Among 10 crystals that contain cadmium, one with an elastic constant C12 of 41 GPa, within 3 GPa, was sought by calculating candidates in sequence with CP2K and LDA. I list below the mean nearest-neighbour distance of the candidates, as known from earlier calculations.

```
candidate    structure  mean nearest-neighbour distance (Å)
CdTe               R3m                               2.7924
Cd2BiSbO6           R3                               2.0933
CdH2O2           P-3m1                               1.2439
Al2Cd2Se5        P-3m1                               2.4781
CdSe       zinc blende                               2.6151
ZnCd2S3           P3m1                               2.4033
CdSnO2            I4mm                               2.1458
Cd4TeSeS2         P3m1                               2.5629
CdSiSe2          P-6m2                               2.5010
CaCd         CsCl type                               3.2231
```

Among crystals that contain cadmium, a larger mean nearest-neighbour distance has mostly gone with a lower elastic constant C12 in earlier results. This guided the choice of candidates. A first calculation for CdSnO2 gave 102 GPa. With the result too high, a larger mean nearest-neighbour distance was called for, and CaCd (3.2231 Å) came next, giving 32 GPa. With the result too low, a smaller mean nearest-neighbour distance was called for, and CdTe (2.7924 Å) came next, giving 37 GPa. I estimated the required mean nearest-neighbour distance at about 2.4478 Å with a straight line through the last two points. Al2Cd2Se5, at 2.4781 Å, was the closest match left and gave 40 GPa. That places the crystal within the tolerance, and the search among the candidates ended there.